We search for the biaxial strain in the (001) plane at which the in-plane stress of Al8Cu3Pt (C222) reaches -2.497 GPa within 0.400 GPa, using PBEsol calculations in VASP. The available settings are limited to -1.5, -0.75, +0.75 and +1.5 %.

At +0.75 %, the first calculation yields 1.283 GPa. So far the result is too high. From physics, more stretching needs more tensile stress. This points to -0.75 %, and the run gives -1.609 GPa. From a straight line through the two most recent runs, the target lies at roughly -1.21 %. At -1.5 %, the closest available setting, we find -3.479 GPa. The target of -2.497 GPa falls between the results of the adjacent settings -1.5 % and -0.75 %. Both miss the tolerance, so the search finds no suitable setting. The best of the two is -0.75 %, which gives -1.609 GPa, and a straight line between the results meets the target at about -1.11 %.